For ErS (rock salt), runs with PBE in VASP were used to locate the strain along [001] under uniaxial stress that gives a density of 7.749 g/cm³ ± 0.010 g/cm³. The search is restricted to the computed settings, namely -1.2, 0, +1.2 and +2.4 %.

The search begins at 0 %, where the result is 7.661 g/cm³. As stretching a crystal usually lowers its density, and the value obtained so far was too low, the search continued with -1.2 %. The result was 7.744 g/cm³. The search therefore ends, having required two runs in total.